**A search of arsenic-doped crystals that contain carbon for a prescribed substitution energy**

Among 9 arsenic-doped crystals that contain carbon, we seek a crystal whose substitution energy equals 1.847 eV to within 0.070 eV. Candidates are calculated one after the other with PET-OMAD-S, using UPET.

For each candidate, the table below gives the distance to the site's neighbours obtained in previous calculations.

```
candidate  crystal structure                                                               defect  mean distance to neighbours (Å)
Si2GeC                    Cm                                           As-doped, cell of 32 atoms                             2.35
Ta6AlSiC4              P-6m2                                           As-doped, cell of 48 atoms                             2.67
Ge3C                   P-3m1                                           As-doped, cell of 32 atoms                             2.40
SiGe5C2                 P3m1                                           As-doped, cell of 32 atoms                             2.38
Si5C                    C2/m                                           As-doped, cell of 24 atoms                             2.36
Al3InC3                P-6m2                                           As-doped, cell of 28 atoms                             2.39
Nb2WSi3C6               P3m1                                           As-doped, cell of 48 atoms                             2.23
TaSi4C5                 P3m1                                           As-doped, cell of 40 atoms                             2.21
Si3C                   P-4m2  As-doped, +1.2% biaxial strain in the (001) plane, cell of 32 atoms                             2.13
```

Among arsenic-doped crystals that contain carbon, a larger distance to the site's neighbours has mostly gone with a lower substitution energy in earlier results, and the choice is made accordingly.

The search begins with As-doped Ta6AlSiC4. Its substitution energy is 0.250 eV. This is too low, so a crystal with a smaller distance to the site's neighbours is taken next: As-doped Ge3C, with a distance to the site's neighbours of 2.40 Å. It gives 0.207 eV. The rule of thumb fails for As-doped Ge3C, whose result moved away from the target. Factors other than the distance to the site's neighbours evidently contribute, and further candidates are examined. Being below the target, the result points to a crystal with a smaller distance to the site's neighbours. For As-doped TaSi4C5, with 2.21 Å, the calculation gives 2.602 eV. Joining the two most recent results by a straight line indicates a distance to the site's neighbours of about 2.27 Å. Among those left, As-doped Nb2WSi3C6 (2.23 Å) lies nearest and gives 1.812 eV. With this result the search among the crystals is complete, after four runs.